Searching among crystals that contain germanium for a prescribed effective hole mass

To identify which of 12 crystals that contain germanium reaches an effective hole mass of 0.66 mₑ within 0.09 mₑ, the effective hole mass is calculated candidate by candidate with WC as implemented in SIESTA.

For each candidate, the minimum direct gap obtained in earlier calculations is given in the table below.

```
candidate,minimum direct gap (eV)
Zr2TiGeO8 (I-4),3.37
Hf3GeO8 (Immm),1.97
Ge4SnTe4S (R3m),0.50
Si9Ge (R3m),1.30
GeSe2 (P3_121),0.92
Y2SiGeO7 (Cm),4.34
Cs2GeSnBr6 (P4/m),0.36
TlGeI3 (Cmcm),1.60
Ti3GeO8 (Immm),1.25
ZnGeN2 (Pna2_1),1.86
Mg2ZnGeO4 (R3m),2.14
Ge2N2O (Cc),2.66
```

Earlier results indicate that, within crystals that contain germanium, the effective hole mass mostly rises with the minimum direct gap: those with a larger minimum direct gap have a larger effective hole mass. The search was directed on this basis.

A value of 0.06 mₑ is found for the first candidate, Cs2GeSnBr6. This result is too low, so a crystal with a larger minimum direct gap is taken next: GeSe2, with a minimum direct gap of 0.92 eV. It gives 0.63 mₑ. The target of 0.66 mₑ is reached within the tolerance, and the search was completed after two runs with this crystal.